## Finding a crystal with a target band gap among films that contain barium

We want to find which of 9 films that contain barium has a band gap of 0.99 eV, within 0.09 eV. We calculate the band gap for one candidate at a time with r2SCAN+D3(BJ) in the unnamed code.

The following table shows the mean nearest-neighbour distance of the candidates, which earlier calculations provide.

| candidate | crystal structure | film | mean nearest-neighbour distance (Å) |
|---|---|---|---|
| BaCu2As2(100) | I4/mmm | 6.3 Å | 2.55 |
| Ba3MoO6(010) | C2/m | 6.0 Å | 2.11 |
| BaMo3Te3(0001) | P6_3/m | 11.4 Å | 2.81 |
| BaCdPF(100) | P4/nmm | 13.1 Å | 2.59 |
| Ba2HfSe4(100) | I4/mmm | 12.8 Å | 2.77 |
| BaAgBi(11-20) | P6_3/mmc | 9.8 Å | 3.01 |
| BaSe2(010) | C2/c | 9.6 Å | 2.68 |
| BaTiS4(001) | C2/c | 5.6 Å | 2.31 |
| BaBiClO2(100) | Cmcm | 8.7 Å | 2.42 |

To choose the next candidate, I rely on earlier results for films that contain barium: those with a larger mean nearest-neighbour distance mostly have a smaller band gap. We start with BaMo3Te3(0001), whose band gap comes out at 0.00 eV. This is below the target, so we pick a crystal with a smaller mean nearest-neighbour distance next: BaCdPF(100), with a mean nearest-neighbour distance of 2.59 Å. It gives 1.39 eV. From a linear estimate based on the last two results, we expect the target near a mean nearest-neighbour distance of 2.65 Å. The nearest remaining candidate is BaSe2(010), at 2.68 Å, which yields 1.19 eV. The last two results suggest, by a straight line, a mean nearest-neighbour distance of about 2.77 Å for the target. Among the candidates left, Ba2HfSe4(100) (2.77 Å) is nearest, and its result is 1.00 eV. That is close enough to 0.99 eV, and the search ends with this crystal.